**Volume per atom of TaWSe2S2 (P-6m2) as a function of biaxial strain in the (0001) plane**

At which biaxial strain in the (0001) plane does the volume per atom of TaWSe2S2 (P-6m2) come to 21.1 Å³, within 0.1 Å³? Runs with optB88-vdW in CP2K were made to find out. Runs were possible only at the following settings: -1.5, 0, +1.5 and +3 %.

The search began at +3 %, which gave 21.6 Å³.

With the value so far too high, the search moved to the side indicated by the physics, because stretching a crystal usually gives it more volume. The run at +1.5 % gave 21.1 Å³. The value lay within the tolerance, which ended the search.